# Adjusting the strain along [100] under uniaxial stress to obtain a target volume per atom for Cu3SbS4 (I-42m)

Calculations with HSE06 in the unnamed plane-wave code were used to establish the strain along [100] under uniaxial stress at which Cu3SbS4 (I-42m) attained a volume per atom of 19.781 Å³, with a tolerance of 0.010 Å³. The grid of settings comprised -2, -1, 0, +1 and +2 % only.

At 0 %, the initial calculation yielded 19.710 Å³. The value obtained so far was too low. Since stretching a crystal usually gives it more volume, the next run used +2 %, which gave 19.808 Å³.

A straight line through the last two runs reached the target at about +1.4 %. The nearest available setting was +1 %, which gave 19.760 Å³. The settings +1 % and +2 % are neighbours, and the target of 19.781 Å³ lay between their results. Neither result fell within the tolerance, so the search ended without a match. The closest was +1 % at 19.760 Å³. A linear estimate between the two put the target near +1.4 %.